Adjustment of the maximum zone-centre vibration frequency of InN (wurtzite) through the share of In replaced by Ga

The aim is to identify the share of In replaced by Ga for which the maximum zone-centre vibration frequency of InN (wurtzite) equals 658.28 cm⁻¹ to within 6.00 cm⁻¹. This is addressed by calculations with UPET at the PET-OMAD-S level. Only the settings 0, 25, 50, 75 and 100 % could be sampled in the runs.

Starting at 25 %, the calculation yields 595.71 cm⁻¹. This value is too low. Since a single run does not show in which direction the setting must be changed, a second calculation is performed at 0 %, which gives 556.98 cm⁻¹. The last two runs define a straight line that meets the target near 65 %. The closest setting that can be used is 75 %, which gives 659.43 cm⁻¹. Since the deviation from 658.28 cm⁻¹ is within the tolerance, this setting was accepted and the search was terminated after three runs.